This search varies the pressure for AlFeBi2O6 (P4/mmm) until its lattice parameter a comes within 0.003 Å of 3.807 Å. Each run uses PET-OMat-S in UPET. Runs are possible only at 0, 3, 6 and 12 GPa.

Starting at 3 GPa, the calculation returns 3.787 Å. With the value too low, the search turns to 0 GPa, because pressure usually shortens the lattice parameters. The run gives 3.806 Å. That is within the tolerance. The search ends after two runs.